Exercise: the strain along [1-100] under uniaxial stress that gives Fe2TeSe (P-6m2) a chosen density

The density of Fe2TeSe (P-6m2) is to reach 7.79 g/cm³, within 0.01 g/cm³, by a suitable choice of strain along [1-100] under uniaxial stress. Calculations with SevenNet-l3i5 in SevenNet find it. We may compute the crystal at -3, -1.5, 0, +1.5 and +3 % and at no other setting.

Start at 0 %: the result is 7.83 g/cm³.

With the value too high and given that stretching a crystal usually lowers its density, the search moves to +1.5 %. Result: 7.79 g/cm³. This is within the tolerance, and the search stops here, after two runs.